For SnO2 (rutile), we search for the biaxial strain in the (100) plane that gives a minimum optical phonon frequency of 110.47 cm⁻¹ within 0.60 cm⁻¹, using PBEsol in VASP. Runs exist only at the following settings: -0.75, 0, +0.75 and +1.5 %.

A first run at 0 % returns 102.82 cm⁻¹. Too low, but one run leaves the direction unknown. We therefore run at +0.75 %, which yields 106.85 cm⁻¹.

A straight line through the last two runs reaches the target at about +1.42 %. The nearest available setting is +1.5 %, which gives 110.42 cm⁻¹. This value falls within the tolerance of the target, so the search ends here after three runs.

Here, in chronological order, are all the runs covered above.

```
strain (%)  min. optical phonon at Γ (cm⁻¹)
0                                    102.82
0.75                                 106.85
1.5                                  110.42
```